Calculations with PBE+D3(BJ) in VASP 6.6.1 are used to find the biaxial strain in the (010) plane at which the strain normal to the plane of Ta3WS8 (Imm2) equals 0.60 % to within 0.07 %. The search is confined to -2.4, -1.2, +1.2 and +2.4 %, since runs are possible at these settings only.

The initial calculation is made at +1.2 % and returns -0.37 %. Status: the value is too low. It is known that a crystal that is stretched in a plane usually gets thinner across it. Setting -2.4 % lies on the side this indicates, and its result is 0.62 %.

The search ends here, since the result is close enough to the target. Total: two runs. Interpolation gives approximately -2.33 % for an exact value of 0.60 %.